At what share of S replaced by Se does SnS2 (single layer) have a lattice parameter a of 3.6382 Å, to within 0.0070 Å? I find out with calculations in the unnamed code, using LDA. The available settings are limited to 0, 12.5, 50, 75 and 100 %. No other settings can be run.

The run at 0 % comes first and gives 3.6176 Å.

I began at an extreme setting, and the value came out too low. That leaves the settings on a single side, and of these I take 12.5 % next. The result is 3.6363 Å.

That meets the target: at 12.5 % the value is 3.6363 Å, after two runs in all.